Finding the pressure that gives Hf2Pb2N3F3 (Pmmm) a set mean nearest-neighbour distance

We want the pressure at which the mean nearest-neighbour distance of Hf2Pb2N3F3 (Pmmm) reaches 2.215 Å, within 0.004 Å. PBE calculations in the unnamed plane-wave code answer this. We restrict the search to the settings we can compute, which are 0, 4, 8, 12 and 16 GPa.

The first run, at 8 GPa, gives 2.230 Å. Our current result is too high. Because pressure usually brings the atoms closer together, we choose 16 GPa next. That run gives 2.197 Å. The last two runs give a linear estimate of about 11.6 GPa. We choose 12 GPa, the closest setting, and find 2.213 Å. This lies within the tolerance of the target, so the search ends.